At which shear strain between [11-20] and [0001] does the Fermi velocity of WN (WC type) reach 7.288 ×10⁵ m/s, within 0.020 ×10⁵ m/s? This section answers the question with TPSS calculations in VASP. For the structure relaxation, PBEsol was used, which is not the method behind the values shown here. The runs can only be made at the following settings: 0, +1.8, +3.6 and +5.4 %.

The search begins with a run at +3.6 %, which gives 7.005 ×10⁵ m/s. The result lies too low. One point alone does not show the trend, so we add a run at 0 %, which yields 7.284 ×10⁵ m/s. Since this is close enough to 7.288 ×10⁵ m/s, the search is complete.